The band gap of AlAgTe2 (I-42d) as a function of pressure, with a search for a target value

I look for the pressure at which the band gap of AlAgTe2 (I-42d) comes to 1.41 eV, within 0.02 eV, using PBEsol in Quantum ESPRESSO 7.5. The available settings are 0, 1.5, 3 and 4.5 GPa, and I have no runs between them.

Starting at 0 GPa, I get 1.09 eV. The first run uses the setting at one end of the range and gives a value that is too low. Only settings on one side remain, so 3 GPa comes next. It gives 1.31 eV.

From a straight line through the last two points, the target should lie at about 4.4 GPa. The closest setting I can use is 4.5 GPa, and it gives 1.41 eV. With this, the search is done. The result is within the tolerance, and it took three runs.